# Finding the pressure that gives Ti3Nb2N5 (R-3m) a chosen volume per atom

Which pressure gives Ti3Nb2N5 (R-3m) a volume per atom of 9.97 Å³? A deviation of up to 0.02 Å³ is accepted. The volume per atom is calculated with PBE in CP2K. Calculations can be done for 0, 3, 6 and 12 GPa and for no other setting.

We start at 6 GPa and get 9.87 Å³.

Current value: too low. Because pressure lowers the volume per atom, we move to 3 GPa. Result: 9.97 Å³. Close enough to the target of 9.97 Å³. The search ends after two runs.